This experiment determines, with r2SCAN in the unnamed code, the pressure at which Ru (hcp) has a Fermi velocity within 0.010 ×10⁵ m/s of 7.352 ×10⁵ m/s. Only the settings 0, 2.5, 5, 7.5 and 10 GPa are available for the calculations.

An initial run at 0 GPa returns 7.174 ×10⁵ m/s. Since the result at the extreme setting was already too low, the search continues on the one remaining side with 5 GPa, which gives 7.309 ×10⁵ m/s. The last two runs, joined by a straight line, place the target at about 6.6 GPa. At 7.5 GPa, the nearest setting available, the result is 7.375 ×10⁵ m/s. Settings 5 GPa and 7.5 GPa are neighbours, and the target of 7.352 ×10⁵ m/s lies between their results. Neither result is acceptable. The closest is that for 7.5 GPa, namely 7.375 ×10⁵ m/s, and linear interpolation between the two suggests the target would be met at about 6.6 GPa.